Here it is shown how the biaxial strain in the (100) plane can be found at which the density of CdSiAs2 (I-42d) equals 4.98 g/cm³ to within 0.01 g/cm³. Each run is a calculation with r2SCAN in the unnamed code. The choice of settings is limited, since a run can be set up only at -1, 0, +1 and +2 %.

The first run is made at 0 %, and a value of 5.03 g/cm³ is obtained.

So far the result is too high. It is known that stretching a crystal usually lowers its density. Accordingly, +1 % is tried next, and 4.98 g/cm³ is obtained.

The result is close enough to the target, 4.98 g/cm³, and no further runs are needed. In total, two runs were made.